The pressure at which the density of TiNbGe2 (Cmmm) reaches 7.55 g/cm³, within 0.03 g/cm³, is sought here by calculations with PBE in CP2K. The settings considered here are restricted to 0, 2.5, 5, 7.5 and 10 GPa.

Starting at 0 GPa, the calculation gives 7.06 g/cm³.
It is known that pressure raises the density. With the current value too low, the calculation was therefore repeated at 5 GPa, which yielded 7.33 g/cm³.
From a straight line through the two most recent results, the target is expected at about 9.1 GPa. The run is made at 10 GPa, the nearest available setting, and gives 7.57 g/cm³.
This lies within the tolerance, and the search was concluded after three runs.